## Finding a crystal with a chosen Young's modulus among crystals that contain molybdenum

Which of 12 crystals that contain molybdenum had a Young's modulus of 184 GPa, within 10 GPa? To find out, we calculated the Young's modulus of one candidate at a time, using PBEsol in the unnamed code. For each candidate, the formation energy was available from earlier calculations, and we gathered these values into the table below.

| candidate | structure | formation energy (eV/atom) |
|---|---|---|
| TaW2Mo | P4mm | −0.113 |
| TiMo6 | C2/m | −0.085 |
| TaVMoP3 | P3m1 | −0.891 |
| VMoSi2Ge2 | Aem2 | −0.375 |
| Ta3Mo2 | R-3m | −0.162 |
| W2MoSi6 | C222 | −0.450 |
| Ti3Al2Mo3 | R32 | −0.267 |
| TiTaMo | P3m1 | −0.094 |
| Ti3MoC4 | I4/mmm | −0.759 |
| WMoSi2Ge2 | P4/mmm | −0.318 |
| Ta2WMoC4 | Pmm2 | −0.240 |
| Pd5Mo | P-62m | −0.084 |

Among crystals that contain molybdenum, a higher formation energy had mostly gone together with a lower Young's modulus in earlier results. This pattern helped us decide which candidate to try.

The search started with Ta3Mo2. The calculation gave 235 GPa. Since the value was too high, the next candidate needed a higher formation energy. We took Pd5Mo (−0.084 eV/atom), which gave 179 GPa. That was close enough, and we had found the crystal we were after.